# Finding the share of Zn replaced by Mg that gives ZnO (rock salt) the bulk modulus we want

I searched for the share of Zn replaced by Mg at which the bulk modulus of ZnO (rock salt) is 153 GPa, give or take 1 GPa, using PBE in VASP. The setup allows runs at 0, 25, 50, 75 and 100 %, but not at any other setting.

The run at 50 % came first, with 159 GPa. Too high, but with only one run I couldn't tell which way to move. A second run at 0 % gave 166 GPa. Going by a straight line through the last two points, about 93 % should hit the target. The nearest setting, 100 %, gave 153 GPa. That was close enough, so the search ended after three runs.